The task is to find the biaxial strain in the (001) plane that brings the band gap of Ge3SnTeSe3 (Pm) to 0.51 eV, within 0.02 eV. Each run is a calculation with r2SCAN+rVV10 in VASP 6.6.1. Runs are possible at -1.2, 0, +1.2 and +2.4 %, and at no other setting.

A first calculation at 0 % yields 0.74 eV.
The value is too high, but one run gives no direction. A further run at -1.2 % is needed. It yields 0.51 eV.
The result is close enough to 0.51 eV. The search is complete after two runs.